Search among crystals that contain zinc for a crystal with a specified formation energy

To identify a crystal with a formation energy of -2.902 eV/atom (tolerance 0.060 eV/atom) among 10 crystals that contain zinc, PBEsol calculations were run in GPAW 26.7.0 for one candidate at a time.

The mean nearest-neighbour distance of each candidate, known from earlier calculations, is listed below.

| candidate | structure | mean nearest-neighbour distance (Å) |
|---|---|---|
| Zn2Cd2Se3S | Fmm2 | 2.43 |
| Zn5SnS6 | P3m1 | 2.35 |
| La2TiZnO6 | P4/mmm | 2.07 |
| ZnSe | zinc blende | 2.44 |
| Zn2CdSeS2 | I-4m2 | 2.39 |
| ZnPb3Se4 | Pm-3m | 2.97 |
| Mg2ZnCdO4 | Pm | 1.99 |
| MgZnSe2 | P6_3mc | 2.47 |
| Na2ZnPbO4 | C222_1 | 2.05 |
| ZnHgS2 | P3m1 | 2.38 |

Among crystals that contain zinc, earlier results showed that the formation energy was mostly higher where the mean nearest-neighbour distance was larger, and candidates were chosen accordingly.

1. The search began with ZnPb3Se4, which gave -0.395 eV/atom.
2. The value was above the target. A crystal with a smaller mean nearest-neighbour distance, La2TiZnO6 at 2.07 Å, was calculated next and yielded -2.927 eV/atom.

This matched the target of -2.902 eV/atom within the tolerance, so this crystal was the one being looked for.